### Determination of the biaxial strain in the (0001) plane at which Si7SnC8 (R3m) attains a target minimum direct gap

For Si7SnC8 (R3m), the biaxial strain in the (0001) plane giving a minimum direct gap of 2.336 eV, with a tolerance of 0.009 eV, was searched for. The calculations were carried out at the PBE level using VASP 6.6.1. No runs can be carried out except at 0, +1, +2 and +3 %.

A first calculation was made at +3 %, yielding 2.433 eV. A value above the target was obtained in the first run, which used a setting at one end of the range. The search is therefore continued on the one remaining side, with +1 %. The result is 2.334 eV. The target of 2.336 eV is thus met within the tolerance, and the search is ended after two runs.